## Target volume per atom of CsCdF3 (cubic perovskite) and the corresponding strain along [001] under uniaxial stress

For CsCdF3 (cubic perovskite), the strain along [001] under uniaxial stress that brings the volume per atom to 18.897 Å³ within 0.020 Å³ was sought through calculations with PBE+D3 in SIESTA. Only the values 0, +1.2, +2.4 and +3.6 % can be sampled in the calculations.

Initially, a value of 18.773 Å³ was obtained at +1.2 %.

The result up to this point was too low. This, together with the fact that stretching a crystal usually gives it more volume, led to +3.6 % being calculated next, and 19.017 Å³ was obtained.

According to a straight line through the two latest results, the target lies at about +2.4 %. At +2.4 %, the nearest possible setting, 18.888 Å³ was obtained.

As this falls within the tolerance, no further settings were examined.

The calculations described above are collected in the table that follows, in the order in which they were made.

| strain (%) | volume per atom (Å³) |
|---|---|
| 1.2 | 18.773 |
| 3.6 | 19.017 |
| 2.4 | 18.888 |